Finding the share of Pd replaced by Ni at which Pd2B (Pnnm) reaches a set density of states near the Fermi level

Target for Pd2B (Pnnm): a density of states near the Fermi level of 0.284 states/eV per atom, within 0.005 states/eV per atom. I vary the share of Pd replaced by Ni and calculate each setting with HSE06 in VASP. I did not relax the structures with the method used for these numbers. They were relaxed with r2SCAN first. My calculations are restricted to 0, 12.5, 62.5 and 75 %, so the answer has to come from those runs.

Run 1, at 75 %, gives 0.309 states/eV per atom. With the first run at an end of the range and its value too high, only settings on one side remain. I tried 62.5 % and got 0.287 states/eV per atom. That is within the tolerance, so I stop here after two runs.